Using PET-OMat-S in UPET 0.3.1, we calculate the elastic constant C11 of 14 crystals of space group P4/mmm that contain palladium one at a time until one reaches 253.5 GPa, within 6.0 GPa. The next table collects the formation energy for each candidate, as found in earlier calculations.

```
candidate,formation energy (eV/atom)
Ni9PdPt2,-0.04
MnFeNi4Pd2,-0.10
MnFe2Pd3,-0.09
Pd2SiGe,-0.32
Fe3Pd2Pt,-0.12
Mn4Co3Pd,-0.07
ZrPdSi2,-0.57
ZrHfPd6,-0.84
InPd2Sn,-0.44
Fe5Pd4Pt,-0.10
Fe5Co2PdPt2,-0.11
Zr2NiPd,-0.48
HfFePd6,-0.49
LaPd2As2,-0.86
```

Among crystals of space group P4/mmm that contain palladium, a higher formation energy mostly goes with a higher elastic constant C11, according to earlier results. This guides our next pick. Our first choice, MnFeNi4Pd2, yields 237.1 GPa. We need a higher value, so we choose Ni9PdPt2, with a higher formation energy of −0.04 eV/atom. Its result is 274.8 GPa. We fit a straight line to the last two results and read off a formation energy of about −0.07 eV/atom. Next is Mn4Co3Pd, whose formation energy of −0.07 eV/atom is closest. It gives 249.8 GPa. So this is the crystal we want. The search takes three runs in total.